### Finding the biaxial strain in the (001) plane that gives NaTaO3 (cubic perovskite) a desired minimum direct gap

For NaTaO3 (cubic perovskite), the biaxial strain in the (001) plane is sought at which its minimum direct gap comes to 2.85 eV, within 0.01 eV, by means of LDA calculations performed with VASP. Calculations are available only at 0, +1, +2 and +3 %, so the answer can be given only in terms of these settings.

The search begins at 0 %, where the calculation yields 2.94 eV. The opening run used a setting at the limit of the range, and its value turned out to be too high. This left only one side of the range open, so the search moved on to +2 %, where the value was 2.85 eV. No further calculation is required, as this result already lies within the tolerance.